The aim is to find the biaxial strain in the (100) plane giving NbN (I4_1md) a density of 7.7 g/cm³, accurate to 0.1 g/cm³. Each run is a PET-OMat-S calculation in UPET 0.3.1. The set of possible runs is fixed: -2, -1, 0, +1 and +2 %.

The first run, at 0 %, gives 8.0 g/cm³. As stretching a crystal usually lowers its density, and the result so far is too high, +1 % is tried next. It yields 7.9 g/cm³. The linear estimate based on the last two results is about +3.0 %, so the next run is at +2 %, the nearest available setting. It gives 7.7 g/cm³. This meets the target of 7.7 g/cm³ within the tolerance, so no further runs are needed.